Among 8 crystals that contain tantalum, the aim is one with an effective electron mass of 0.76 mₑ, within 0.07 mₑ. Candidates are calculated one after another with RPBE in SIESTA. The band gap for each candidate, from earlier calculations:

| candidate | band gap (eV) |
|---|---|
| Sc2TaNbO8 (P2) | 3.48 |
| TaNbTl6O8 (Amm2) | 1.27 |
| KTaO3 (R-3) | 4.48 |
| Cs2TaNbO6 (P4/mmm) | 1.26 |
| Na2TaNbO6 (R3) | 2.55 |
| NaTaO3 (R-3) | 4.64 |
| TaPb2BiS6 (C2/m) | 0.49 |
| K2TaNbO6 (R3m) | 2.40 |

Earlier results for crystals that contain tantalum show that those with a larger band gap mostly have a larger effective electron mass. I used this to choose the candidates. For Cs2TaNbO6, the first candidate, the result is 0.41 mₑ. That is too low, so the next candidate has a larger band gap: TaNbTl6O8, at 1.27 eV. It gives 0.63 mₑ. The result is below the target, so I took K2TaNbO6, with a larger band gap of 2.40 eV. It gives 0.79 mₑ. This is the crystal I was looking for, so the search ends here.